The task is to find the biaxial strain in its plane at which the ionisation energy of MnCdCl4 (single layer) reaches 7.914 eV, within 0.006 eV. HSE06 calculations in VASP provide the answer. These calculations use structures previously relaxed with PBEsol. We can run calculations only at 0, +1.2, +2.4 and +3.6 %.

A first calculation at 0 % returns 7.843 eV. Because the first run sits at an end of the range and falls short, the search continues on the one remaining side. Setting +1.2 % follows and yields 7.880 eV. From the last two runs, a linear estimate gives about +2.3 %. The closest setting is +2.4 %, and it gives 7.917 eV. That meets the target of 7.914 eV within the tolerance, and the search stops.